# Control of the minimum direct gap of AlP (zinc blende) through the pressure

This section finds the pressure that gives AlP (zinc blende) a minimum direct gap of 3.330 eV, within 0.010 eV. All runs used PBEsol as implemented in SIESTA 5.4.2. Only 0, 2, 4, 6 and 8 GPa are available as settings for the runs.

Starting at 6 GPa, we obtain 3.552 eV. The value is too high, and one run does not show which way to go. A run at 4 GPa gives 3.550 eV. The target was not yet reached, so we went on to 2 GPa. It gives 3.548 eV. The step was in the right direction but too short. A run at 0 GPa gives 3.335 eV. The result is close enough to 3.330 eV, so no further runs were needed.

The table below lists all runs in the order in which they were made.

```
pressure (GPa)	minimum direct gap (eV)
6	3.552
4	3.550
2	3.548
0	3.335
```